Exercise: find the shear strain between [001] and [100] for which the mean nearest-neighbour distance of Co3Pt2W5 (P4/mmm) equals 2.650 Å to within 0.001 Å. We use PET-OMat-S, as implemented in UPET 0.3.1. The calculations are limited to the settings 0, +1.5, +3 and +4.5 %.

Step 1: run at +4.5 %. The value is 2.624 Å. A first result below the target at the outermost setting leaves only one direction open. The search therefore turns to +1.5 % and finds 2.641 Å. We draw a straight line through the last two results. It meets the target near -0.1 %. We run at 0 %, the closest setting, and get 2.650 Å. The result agrees with the target 2.650 Å within the tolerance. We stop after three runs.